## Searching crystals that contain arsenic for a target minimum direct gap

We search among 13 crystals that contain arsenic for one with a minimum direct gap of 0.4 eV within 0.1 eV, computing one candidate at a time with HSE06 in VASP. Earlier calculations give the volume per atom for every candidate, as the following table shows.

```json
[
  {"candidate": "InAs (zinc blende)", "volume per atom (Å³)": 28.4},
  {"candidate": "Al3CuAs2Te2 (P-4m2)", "volume per atom (Å³)": 25.1},
  {"candidate": "AlGaAsP (Pmm2)", "volume per atom (Å³)": 21.6},
  {"candidate": "Al4GaSb2As3 (I-4m2)", "volume per atom (Å³)": 25.2},
  {"candidate": "ZnAlAsSe (R3m)", "volume per atom (Å³)": 22.9},
  {"candidate": "Al6AsN5 (P31m)", "volume per atom (Å³)": 11.9},
  {"candidate": "ScAg2AsS4 (P2/m)", "volume per atom (Å³)": 19.2},
  {"candidate": "In2AgAsSe2 (I-4m2)", "volume per atom (Å³)": 28.3},
  {"candidate": "GaInAs2 (P3m1)", "volume per atom (Å³)": 25.7},
  {"candidate": "CsMg4As2P (P4/mmm)", "volume per atom (Å³)": 26.3},
  {"candidate": "Ca8Bi3AsO2 (Amm2)", "volume per atom (Å³)": 25.8},
  {"candidate": "Al4Sb2AsP (Cm)", "volume per atom (Å³)": 25.2},
  {"candidate": "GaBAsP (R3m)", "volume per atom (Å³)": 16.9}
]
```

Among crystals that contain arsenic, a larger volume per atom has mostly gone together with a smaller minimum direct gap in earlier results, and the search makes use of this.

Candidate one is Al4GaSb2As3, which yields 1.4 eV. Too high. Next comes InAs, with a larger volume per atom of 28.4 Å³. We obtain 0.4 eV. This crystal matches the target of 0.4 eV, and the search stops after two runs.